We have 11 crystals with the half-Heusler structure. We look for one with a band gap of 1.157 eV, within 0.080 eV. Each candidate is calculated separately with HSE06, using VASP 6.6.1. Before these calculations, the structures had been relaxed with PBEsol.

For every candidate we already know the mean atomic mass. The table gives it.

| candidate | mean atomic mass (u) |
|---|---|
| GdPtBi | 187.1 |
| LiMgAs | 35.4 |
| HfNiSn | 118.6 |
| TiNiSn | 75.1 |
| ZrNiSn | 89.5 |
| TiNF | 27.0 |
| LaNiSb | 106.5 |
| HfPdSn | 134.5 |
| TiPdSi | 60.8 |
| HfAlCu | 89.7 |
| MnPtSb | 123.9 |

Among crystals with the half-Heusler structure, a higher mean atomic mass mostly goes with a smaller band gap. This is known from earlier results, and it guides our choice.

First we calculate LiMgAs. This gives 1.960 eV.

Too high. We move to a higher mean atomic mass and choose TiNiSn (75.1 u). This gives 0.629 eV.

Fit a straight line to the last two results. The target then lies at a mean atomic mass of roughly 59.4 u. So we take TiPdSi, whose mean atomic mass is 60.8 u. It gives 1.166 eV.

This crystal meets the target of 1.157 eV. We stop after three runs.